Calculations in VASP with PBEsol are used here. They should find the share of Te replaced by S at which Hg4Te3Se (Pmm2) reaches a volume per atom of 33.11 Å³, within 0.30 Å³. For this search, the available settings are 0, 33.3, 66.7 and 100 %. Values in between cannot be calculated.

The first run, at 100 %, gives 26.36 Å³. The first run used the setting at one end of the range. Its result was too low. Only settings on one side remain, so 66.7 % comes next. It gives 28.52 Å³. The change helped, but the target is not reached yet. Next is 33.3 %, further along. It gives 30.70 Å³.

Still short of the target. Going further, to 0 %, gives 33.14 Å³. It meets the tolerance. In total the search took four runs. Exactly 33.11 Å³ lies at about 0.4 %, interpolated between runs.